Among 8 aluminium vacancies, I'm looking for one whose defect formation energy comes to 2.49 eV, within 0.40 eV. Method: PET-OMat-S+D3(BJ) in UPET, one candidate per run. From earlier calculations, the outward shift of the neighbours of each candidate is already known:

| candidate | crystal structure | defect | mean outward shift of neighbours (Å) |
|---|---|---|---|
| Al2InBP4 | P3m1 | Al vacancy (site 2 of 2), cell of 31 atoms | -0.15 |
| InAlN2 | P3m1 | Al vacancy, cell of 35 atoms | 0.29 |
| Al2TeSe | R3m | Al vacancy (next to 1 Al and 3 Te), cell of 51 atoms | -0.71 |
| Al2Ga3InN6 | Cm | Al vacancy (site 1 of 2), cell of 35 atoms | 0.19 |
| LaYAl2O6 | R32 | Al vacancy, cell of 39 atoms | 0.11 |
| Al3Ga2InN6 | Cm | Al vacancy (site 3 of 3), cell of 35 atoms | 0.23 |
| Al3GaO6 | R3 | Al vacancy (site 3 of 3), cell of 69 atoms | 0.15 |
| AlSbSe3 | P3m1 | Al vacancy, cell of 34 atoms | -0.03 |

Earlier results for aluminium vacancies show that those with a larger outward shift of the neighbours mostly have a higher defect formation energy as well. That guides which candidate to try.

1. Candidate 1 is the Al vacancy in Al2Ga3InN6, with a defect formation energy of 9.62 eV.
2. The result is above the target, so the next candidate should have a smaller outward shift of the neighbours. The Al vacancy in Al2InBP4 has -0.15 Å and comes out at 3.80 eV.
3. Too high. Going to a smaller outward shift of the neighbours, I picked the Al vacancy in Al2TeSe (-0.71 Å), which gives 1.45 eV.

Nothing found after three runs. The goal was 2.49 eV, and the results point to an outward shift of the neighbours somewhere between -0.71 Å and -0.15 Å. No candidate left to try sits in that range. The nearest value came from the Al vacancy in Al2TeSe, with 1.45 eV.